Search over biaxial strain in the (100) plane for a target minimum direct gap of TiSnPb2O6 (I4/m)

The aim is to find the biaxial strain in the (100) plane at which TiSnPb2O6 (I4/m) has a minimum direct gap of 2.26 eV, within 0.02 eV. Each run is a PBE calculation in GPAW 26.7.0. Calculations are limited to -2, -1, 0, +1 and +2 %.

The search begins at -2 %, which gives 2.33 eV. The value from the first run, taken at a range limit, exceeds the target. The search continues on the one open side with -1 %, which gives 2.27 eV. This is within the tolerance, and the search ends after two runs.